### Finding the pressure that gives NbN (rock salt) a chosen lattice parameter a

At what pressure does the lattice parameter a of NbN (rock salt) come to 4.367 Å, within 0.003 Å? I answered this with PBE calculations in VASP. For this part of the report, the only settings that could be modelled were 0, 4, 8 and 12 GPa.

At 0 GPa, the first calculation gives 4.418 Å. It is known that pressure usually shortens the lattice parameters. As the result up to this point was too high, this pointed towards 4 GPa, which gave 4.400 Å. The last two runs, joined by a straight line, point to about 11.3 GPa. At 12 GPa, the closest setting to that, the value is 4.366 Å. As this falls within the tolerance, no further runs were needed.

The runs are set out below in the order they were done.

```
pressure (GPa),a (Å)
0,4.418
4,4.400
12,4.366
```